### Tuning the work function of ZrSi2 (Cmcm) by thickness of a film with (001) faces

At which thickness of a film with (001) faces does the work function of ZrSi2 (Cmcm) reach 4.280 eV, within 0.004 eV? Calculations with PBE in GPAW 26.7.0 answer this. Runs are available only at 3.7, 5.5, 7.4 and 9.2 Å.

The search starts at 3.7 Å, which gives 4.183 eV.
An end-of-range setting was used first. Its value was too low, and only one direction was left open. The next run, at 5.5 Å, gave 4.282 eV.
This is within the tolerance. The search ends after two runs.